Calculations with PBEsol, run in SIESTA, are used to find the biaxial strain in the (100) plane that brings the maximum zone-centre phonon frequency without LO shift of AlSb (Pmmn) to 239.95 cm⁻¹, allowing 2.00 cm⁻¹ either way. The calculations can only be run at a fixed set of settings, however: -1.6, -0.8, +0.8 and +1.6 %.

We begin at +0.8 %, which yields 212.53 cm⁻¹. The result lies below the target. To learn which way to move, we need a second point, so the next run is at −1.6 %. It comes out at 239.89 cm⁻¹. This falls within the tolerance of the target, and the search ends after two runs.